The task is to find, among 12 crystals of space group R-3m, one whose density is 3.90 g/cm³ to within 0.40 g/cm³. Each candidate is calculated in turn with r2SCAN in VASP 6.6.1. The mean atomic mass is already known for every candidate, as listed below.

```
candidate  mean atomic mass (u)
SnPbSe2                   121.0
Ti3V2N5                    31.6
Ba2BrN                     92.1
CdGeN2                     53.3
Ta7Fe6                    123.2
Sc4Al3N7                   25.6
Ta7Co6                    124.6
BaHgO2                     92.5
BaCu4As2                   77.3
CsICl2                     82.7
MgHf                      101.4
NbMoN2                     54.2
```

For crystals of space group R-3m, earlier results suggest that the density tends to be higher when the mean atomic mass is higher. We let this guide the search.

For the first candidate, MgHf, we obtain a density of 7.72 g/cm³. The result is above the target. The next candidate should have a lower mean atomic mass, so we take NbMoN2 (54.2 u) and obtain 8.62 g/cm³. For NbMoN2 the result moved the wrong way. The mean atomic mass is a useful guide but not a complete one, so we continue. Since the value is too high, we look for a lower mean atomic mass. Ti3V2N5, at 31.6 u, gives 5.72 g/cm³. This is too high, so we turn to a crystal with a lower mean atomic mass: Sc4Al3N7, with 25.6 u. It gives 4.22 g/cm³. That matches the target of 3.90 g/cm³, and the search is complete.